## Finding the share of Li replaced by Cu that gives LiNbO3 (R3c) a target gap between filled and empty levels

The question here is at which share of Li replaced by Cu the gap between filled and empty levels of LiNbO3 (R3c) reaches 3.97 eV, within 0.10 eV, and we answer it with r2SCAN+D3(BJ) calculations in the unnamed plane-wave code. Runs are only possible at the following settings: 0, 7.14, 12.5 and 25 %.

At 7.14 %, the first calculation yields 1.66 eV.

That is below the target. To see which way the value moves, we also ran at 0 % and obtained 4.02 eV.

This meets the tolerance, and the search is finished.

Interpolated between the runs, the setting for exactly 3.97 eV comes out at about 0.15 %.